This entry finds the strain along [0001] under uniaxial stress at which the mean nearest-neighbour distance of Si3Ge (P3m1) reaches 2.3651 Å, within 0.0006 Å. Calculations with PBEsol in Quantum ESPRESSO 7.5 supply each value. Runs are possible at -1.5, -1, -0.5 and 0 % only.

A first run at -0.5 % returns 2.3620 Å. So far the result is too low, and stretching a crystal usually moves its atoms apart. The next run therefore uses 0 % and yields 2.3655 Å.

This result is close enough to 2.3651 Å, and the search ends after two runs. The runs, interpolated, reach exactly 2.3651 Å at about -0.057 %.